We look for a crystal among 13 crystals of space group C222 whose Young's modulus is 286.2 GPa, to within 10.0 GPa. Each candidate is calculated separately with PET-OMat-S, using UPET.

The table below lists the formation energy of each candidate, known from earlier calculations.

| candidate | formation energy (eV/atom) |
|---|---|
| ZrTi3Si4Ge4 | -0.466 |
| Ta3Si4Ge2 | -0.371 |
| Zr2NbGe6 | -0.478 |
| Zr2TiTaSi8 | -0.505 |
| TaMo2Si6 | -0.448 |
| TaNb2Ge6 | -0.306 |
| NiAuSn8 | -0.104 |
| CoNiSn8 | -0.085 |
| NiAgSn8 | -0.046 |
| NiCuSn8 | -0.052 |
| AuPtGe8 | -0.001 |
| Ti2TaNbSi8 | -0.536 |
| Hf8C5N | -0.988 |

Among crystals of space group C222, a higher formation energy mostly goes with a lower Young's modulus, as earlier results show. We use this to choose which candidate to calculate.

We begin with AuPtGe8. Result: 66.9 GPa.

The value falls short of the target. A candidate with a lower formation energy is Ti2TaNbSi8 (-0.536 eV/atom), and its result is 280.8 GPa.

Hence this crystal is the one we set out to find, and the search ends.